Screening crystals that contain niobium by formation energy

Target: a formation energy of −0.27 eV/atom, within 0.04 eV/atom. Candidates: 8 crystals that contain niobium. Each is calculated in turn with PBEsol in the unnamed plane-wave code.

From earlier calculations, the mean nearest-neighbour distance is known for every candidate:

```
candidate	structure	mean nearest-neighbour distance (Å)
TaNb3N4	R-3m	2.1816
NbPdSi2	Pmma	2.5261
NbGaCl6	R-3	2.4227
LiNbO3	R-3c	1.9698
TiNbMo2	Heusler	2.7371
Nb3Ga	Pm-3n	2.6363
NbWMo2	Heusler	2.7418
Nb8Cr	I4/mmm	2.7482
```

Among crystals that contain niobium, a larger mean nearest-neighbour distance has mostly gone with a higher formation energy in earlier results. The choice follows this trend.

First: LiNbO3. Result: −2.60 eV/atom.

Since the value is too low, Nb8Cr is tried next for its larger mean nearest-neighbour distance of 2.7482 Å. It gives 0.04 eV/atom.

The last two results, joined by a straight line, reach the target at a mean nearest-neighbour distance of about 2.6568 Å. Of those left, Nb3Ga (2.6363 Å) is closest. It gives −0.22 eV/atom.

A straight line through the last two results puts the target at a mean nearest-neighbour distance of about 2.6148 Å. NbPdSi2 comes nearest among those left, at 2.5261 Å, and gives −0.52 eV/atom.

The search ends here without a match. Going by the results so far and the search rule, the wanted crystal should have a mean nearest-neighbour distance between 2.5261 Å and 2.6363 Å. None of the untried candidates falls in that range. The closest result was that of Nb3Ga, at −0.22 eV/atom.